**Search among crystals that contain scandium by Young's modulus**

Using UPET 0.3.1 and PET-OMat-S+D3(BJ), the Young's modulus of 14 crystals that contain scandium is calculated one candidate at a time until a value of 53.6 GPa within 10.0 GPa is found. Listed below is the mean nearest-neighbour distance of every candidate, as known from earlier calculations.

| candidate | mean nearest-neighbour distance (Å) |
|---|---|
| Sc4InN5 (Immm) | 2.2268 |
| Y2Sc3In2N7 (R3m) | 2.2995 |
| CaYScTe2Se2 (P2/m) | 2.7937 |
| ScAlN2 (Pmmn) | 2.0685 |
| Sc2O3 (P-3m1) | 2.1038 |
| ScSb3Te4Se2 (Pm) | 2.8651 |
| Sc2Al2GaInN6 (Cm) | 1.9596 |
| YScIn2N4 (Pmm2) | 2.3020 |
| Sc2GaIn2N5 (R3m) | 2.2352 |
| ScZnCdCuS4 (I-4) | 2.3526 |
| Y2Sc2InN5 (C2/m) | 2.2897 |
| ScCd2CuS4 (I-42m) | 2.3803 |
| YScN2 (C2) | 2.2809 |
| ScAlCl6 (R3) | 2.3558 |

A trend is known from earlier results for crystals that contain scandium: a larger mean nearest-neighbour distance mostly goes with a lower Young's modulus. It is applied here to guide the choice.

Calculation of the first candidate, Sc2O3, yields 108.1 GPa. A larger mean nearest-neighbour distance is sought because the last value is too high. The candidate Sc4InN5 (2.2268 Å) is taken and gives 337.1 GPa. For Sc4InN5, the result departs from the target, against the expected tendency. This shows that more than the mean nearest-neighbour distance is involved. The search proceeds. With the result too high, CaYScTe2Se2 is calculated next, as its mean nearest-neighbour distance of 2.7937 Å is larger. The value obtained is 67.8 GPa. From a straight line through the two most recent points, a mean nearest-neighbour distance of about 2.8236 Å is expected to meet the target. Among those left, ScSb3Te4Se2 (2.8651 Å) is nearest, and its result is 50.7 GPa. The target of 53.6 GPa is met, so this is the crystal that was looked for.